**Finding the share of Hf replaced by V that sets the lattice parameter c of HfC (rock salt)**

Target: a lattice parameter c of 4.651 Å for HfC (rock salt), within 0.020 Å. Setting: share of Hf replaced by V. Method: PET-OMat-S in UPET 0.3.1. Calculations are available only at 0, 33.3, 66.7 and 100 %.

The first run, at 100 %, gives 4.161 Å. The search began at an end of the available settings. That result falls short of the target. The next candidate is 66.7 %, on the only side left. It yields 4.370 Å.

The last two runs suggest, by a straight line, about 22 %. The closest setting we can use is 33.3 %. It yields 4.521 Å. A straight line through the last two points meets the target near 5 %. We take 0 %, the nearest setting, which gives 4.644 Å. The result lies within the tolerance. The search ends after four runs.